### The biaxial strain in the (001) plane at which AlGa2Sb3 (C2/m) reaches the density I was after

My question here is simple: what biaxial strain in the (001) plane brings the density of AlGa2Sb3 (C2/m) to 6.26 g/cm³, give or take 0.02 g/cm³? To find out, I ran PET-OMat-S calculations in UPET. The settings available to me were limited to -2, -1, 0, +1 and +2 %.

I started at 0 % and got 6.19 g/cm³. So far the value was too low. It is well established that stretching a crystal usually lowers its density, so the next setting to try was -2 %, and it gave 6.36 g/cm³.

The linear estimate from the last two runs is about -0.8 %. The nearest setting I can use is -1 %, which gives 6.27 g/cm³. That result lies within the tolerance, so three runs were all it took.

The table below lists every run I have just described, in the order in which I carried them out.

```
strain (%)  density (g/cm³)
0                      6.19
-2                     6.36
-1                     6.27
```